This search determines the strain along [110] under uniaxial stress that brings the volume per atom of AlBSb2 (P-4m2) to 24.060 Å³ (tolerance 0.020 Å³). Each run is a PBE calculation in VASP. Runs are available only at -1.2, 0, +1.2 and +2.4 %.

We begin at +2.4 % and obtain 24.309 Å³. The result so far is too high. Since stretching a crystal usually gives it more volume, the next run uses +1.2 %, which gives 24.180 Å³.

A straight line through the last two runs reaches the target at about +0.1 %. The nearest available setting, 0 %, gives 24.063 Å³. The result matches the target of 24.060 Å³ within the tolerance, so the search stops after three runs.